### Working out the biaxial strain in the (0001) plane needed for a given volume per atom in CoNiMoSi3 (R3m)

We wanted to find the biaxial strain in the (0001) plane at which CoNiMoSi3 (R3m) had a volume per atom of 13.420 Å³, give or take 0.020 Å³. For that we ran PET-OMAD-S in UPET 0.3.1. Only the settings -0.8, 0, +0.8 and +1.6 % are admissible for the calculations.

At 0 %, the starting point, the calculation gave 13.334 Å³. At this point the value was too low. We knew that stretching a crystal usually gives it more volume, so we moved to +1.6 %, which gave 13.540 Å³. From the last two runs, a linear estimate gave about +0.67 %. We could not run exactly there, so we took +0.8 % and got 13.429 Å³. That was within the tolerance, so we stopped there.

Here are all the runs we just went through, in the order we did them.

```
strain (%)  volume per atom (Å³)
0                         13.334
1.6                       13.540
0.8                       13.429
```